Among 14 crystals of two elements, which has a density of 6.98 g/cm³, within 0.60 g/cm³? We calculate the density for one candidate after another with r2SCAN in VASP 6.6.1. The mean atomic mass is already known for each candidate:

```
candidate         mean atomic mass (u)
KF (rock salt)                    29.0
HoS (rock salt)                   98.5
NbAl (WC type)                    59.9
CaSi2 (P6/mmm)                    32.1
NiAg2 (Immm)                      91.5
Zn3P2 (Pn-3m)                     51.6
AuPd (Fd-3m)                     151.7
CuSn (NiAs type)                  91.1
AlPt3 (I4/mcm)                   153.1
RuOs (WC type)                   145.6
CuRu (P4/mmm)                     82.3
Si3Sn (P2/m)                      50.7
Zr3As4 (I-43d)                    81.9
ScPt5 (P6/mmm)                   170.1
```

For crystals of two elements, earlier results indicate that the density is mostly higher where the mean atomic mass is higher. The choice of candidates follows this trend.

A first calculation, for NbAl, yields a density of 5.80 g/cm³. The result falls short of the target. We therefore choose CuRu, whose mean atomic mass is higher (82.3 u), and obtain 10.68 g/cm³. The value exceeds the target, so the choice moves to a lower mean atomic mass. Zr3As4 (81.9 u) gives 6.99 g/cm³. The search therefore ends with this crystal.